## Controlling the uniaxial stress of SnC (P6_3mc) with the strain along [0001] under uniaxial stress

We want to find the strain along [0001] under uniaxial stress at which the uniaxial stress of SnC (P6_3mc) reaches 2.07 GPa, within 0.40 GPa. To answer this, we run PBEsol calculations in VASP. The settings open to us are limited to -1.6, -0.8, +0.8 and +1.6 %, so only these can be considered.

At -1.6 %, the first calculation yields -4.52 GPa.

We know that more stretching needs more tensile stress. With the current value too low, this points to -0.8 % as the next setting, and the run there gives -2.24 GPa.

If we draw a straight line through the last two results, it meets the target near +0.71 %. We therefore run at +0.8 %, the closest available setting, and obtain 2.22 GPa.

That lies close enough to the target of 2.07 GPa, and the search is complete after three runs.